GaAlP2 (P3m1): the biaxial strain in the (0001) plane that gives a wanted minimum direct gap

Using Quantum ESPRESSO 7.5 and PBEsol, we sought the biaxial strain in the (0001) plane at which the minimum direct gap of GaAlP2 (P3m1) comes to 1.38 eV, with a tolerance of 0.03 eV. The possible settings are -2, -1, 0, +1 and +2 %, and no others.

A first calculation at 0 % yields 1.55 eV. The value is too high. With only one point, the direction is unclear, so we try +2 %, which gives 1.23 eV. A linear estimate from the last two runs puts the target at about +1.1 %, so we run the closest setting, +1 %, and get 1.40 eV. That matches 1.38 eV within tolerance, so the search stops here, after three runs.

Every run, listed in the order it was made:

```
strain (%)  minimum direct gap (eV)
0                              1.55
2                              1.23
1                              1.40
```